The question was at which biaxial strain in the (001) plane the volume per atom of TaW2 (Fmmm) would reach 15.79 Å³, within 0.02 Å³, and we answered it with LDA calculations in VASP 6.6.1. Only the settings -0.75, 0, +0.75 and +1.5 % are admissible for the calculations.

The first run, at 0 %, gave 15.92 Å³.
At this point the value was too high. We knew that stretching a crystal usually gives it more volume, so we moved to -0.75 %, which gave 15.79 Å³.
So we had hit the target within the tolerance and stopped.